Which of 13 crystals that contain magnesium has a maximum zone-centre phonon frequency without LO shift of 236.3 cm⁻¹, within 10.0 cm⁻¹? To answer this, the maximum zone-centre phonon frequency without LO shift was calculated for one candidate at a time with PET-OMat-S in UPET. Already available for all candidates is the mean atomic mass, as listed here.

| candidate | structure | mean atomic mass (u) |
|---|---|---|
| MgO | zinc blende | 20 |
| Mg2AuGe | F-43m | 80 |
| Y2MgS4 | P-6m2 | 47 |
| CaMgSn2 | P4/mmm | 75 |
| Mg2ScTaS6 | Fm-3m | 47 |
| Mg2AgPd | P4/mmm | 66 |
| Mg3Zn3P4 | P-43m | 39 |
| CaMgAsI | Pmm2 | 67 |
| Mg2CdPb | F-43m | 92 |
| Mg2Cd2Te3Se | Pmmm | 92 |
| SrMg2CdH8 | P-3m1 | 21 |
| Y4MgScRu2 | R-3m | 78 |
| NaMgGe | P4/nmm | 40 |

Earlier results for crystals that contain magnesium show that those with a higher mean atomic mass mostly have a lower maximum zone-centre phonon frequency without LO shift. This trend guided the choice of candidates. The search opens with Mg2CdPb, whose maximum zone-centre phonon frequency without LO shift comes out at 171.5 cm⁻¹. Since the value falls short, a candidate with a lower mean atomic mass comes next. That is Mg2AuGe (80 u), which gives 242.0 cm⁻¹. Because this result lies within the tolerance, this crystal is the one sought, identified after two runs.